# Searching over the strain along [1-100] under uniaxial stress for a wanted volume per atom of TaNb4VN6 (P-6)

We look for the strain along [1-100] under uniaxial stress at which TaNb4VN6 (P-6) has a volume per atom of 10.98 Å³. A result within 0.01 Å³ of this counts as a match. All runs use PBEsol in VASP 6.6.1. To answer this, we work with a short list of settings: -1, 0, +1 and +2 %. No other settings can be used for the runs.

Our first calculation is at 0 %, and the result is 10.87 Å³.

At this point the result is too low. Here a basic fact helps us: stretching a crystal usually gives it more volume. Following it, we choose +2 % for the next run and obtain 10.98 Å³.

We have reached 10.98 Å³ within the tolerance, and the search ends here.